### A search over the strain along [010] under uniaxial stress for a wanted band gap of BeSiN2 (Pna2_1)

We look for the strain along [010] under uniaxial stress that brings the band gap of BeSiN2 (Pna2_1) to 6.459 eV within 0.010 eV, calculating with HSE06@PBE in GPAW 26.7.0. Structural relaxation was not part of these runs. It had been done before, with PBEsol. We can perform runs at -2.4, -1.6, -0.8 and 0 %, but at no other settings.

Starting at 0 %, the result is 6.510 eV. The value obtained at the extreme setting used first is too high. This leaves only the settings on one side to be examined, beginning with −0.8 %, for which the calculation gives 6.458 eV. The result lies close enough to the target of 6.459 eV, and the search stops after two runs.